Search for BaTiO3 (R3m): at what biaxial strain in the (10-10) plane is the in-plane stress equal to 2.0 GPa, within 0.2 GPa? Each run is a PBE calculation in VASP. Runs are available only at -1.6, -0.8, +0.8 and +1.6 %.

At −1.6 %, the first run gives −2.7 GPa. So far the value is too low. The search moves to −0.8 % because more stretching needs more tensile stress. Result: −1.3 GPa.

A straight line through the two latest runs meets the target at about +1.09 %. At +0.8 %, the nearest setting, the run gives 1.0 GPa. The last two runs, joined by a straight line, point to about +1.50 %. The closest available setting is +1.6 %, which gives 1.9 GPa. This meets the target of 2.0 GPa. No further runs.

The runs above are collected in the following table, oldest first.

| strain (%) | in-plane stress (GPa) |
|---|---|
| −1.6 | −2.7 |
| −0.8 | −1.3 |
| 0.8 | 1.0 |
| 1.6 | 1.9 |